The question was at which strain along [11-20] under uniaxial stress the density of TiNb2CN2 (P3m1) reached 7.279 g/cm³, within 0.007 g/cm³. We answered it with PBEsol calculations in VASP. Runs were possible only at -2.4, -1.2, 0, +1.2 and +2.4 %.

First we tried 0 %. That gave 7.352 g/cm³.

We had a value that was too high. The physics was clear: stretching a crystal usually lowers its density. So +1.2 % came next. Its result was 7.320 g/cm³.

A linear estimate put the target at about +2.7 %. The next run used +2.4 %, the nearest setting. Result: 7.283 g/cm³.

The result was close enough to the target of 7.279 g/cm³. The search ended after three runs.